### Which of the crystals of space group Im-3 meets a target elastic constant C11

The aim is to find, among 8 crystals of space group Im-3, one with an elastic constant C11 of 205 GPa, give or take 4 GPa. Candidates are calculated one by one with PBEsol in the unnamed plane-wave code.

For every candidate, earlier calculations provide the volume per atom, listed below.

| candidate | volume per atom (Å³) |
|---|---|
| FeSb3 | 23.13 |
| CoSb3 | 22.67 |
| IrBi3 | 28.25 |
| RhSb3 | 24.72 |
| PdSb3 | 26.16 |
| IrSb3 | 24.95 |
| IrAs3 | 19.08 |
| IrP3 | 16.06 |

In earlier results for crystals of space group Im-3, a lower elastic constant C11 mostly came with a larger volume per atom, so the volume per atom serves as a guide.

The search opens with RhSb3, and the result is 194 GPa.

That is too low, so a crystal with a smaller volume per atom is next: FeSb3, whose volume per atom is 23.13 Å³. It gives 188 GPa.

Here the rule of thumb fails: FeSb3 lands further from the target. Volume per atom is clearly only part of the picture. The search continues. Since the value falls short, we turn to CoSb3, with a smaller volume per atom of 22.67 Å³. The result is 205 GPa.

That matches 205 GPa closely enough, so this crystal is the one.